This section asks which biaxial strain in the (010) plane gives Ga2O3 (C2/m) a band gap of 2.01 eV, within 0.02 eV. Each run is a WC calculation in SIESTA 5.4.2. Before these calculations, all structures were relaxed with PBEsol. We can run calculations at 0, +1, +2 and +3 %, and at no other settings.

We start at 0 %, which gives 2.12 eV. With the first run already at an end of the range and its value too high, there was just one direction left to go. Moving that way to +1 % gave 2.00 eV. With the result inside the tolerance around the target of 2.01 eV, the search is complete.